**A search among crystals that contain scandium for a target effective hole mass**

Which of 10 crystals that contain scandium has an effective hole mass of 0.5 mₑ, within a tolerance of 0.1 mₑ? To answer this, the effective hole mass of individual candidates is calculated in turn with SCAN in VASP.

Values of the band gap, obtained in earlier calculations, are available for all candidates and are given below.

```
candidate            band gap (eV)
YScGa2N4 (I-4)                2.87
Sc4Au4GeSn3 (P-43m)           0.39
YScAl2N4 (P4/mmm)             0.84
Sc2AlInN4 (Cmmm)              1.33
ScAlN2 (P4/mmm)               1.12
Sc2AlBiO6 (P-6m2)             2.33
LaScO3 (P3m1)                 3.96
Sc2Au2GeSn (P-4m2)            0.43
ScIn5N6 (P31m)                0.93
Sc2CdS4 (spinel)              1.34
```

Among crystals that contain scandium, a larger band gap has generally been found to accompany a larger effective hole mass in earlier results. The selection of candidates is guided accordingly.

The first candidate is Sc2AlInN4, with an effective hole mass of 0.3 mₑ.

The result is below the target, which points to a crystal with a larger band gap. For Sc2CdS4, with a band gap of 1.34 eV, the value obtained is 0.5 mₑ.

For Sc2CdS4, the result of 0.5 mₑ meets the target of 0.5 mₑ, so the search concludes after two runs.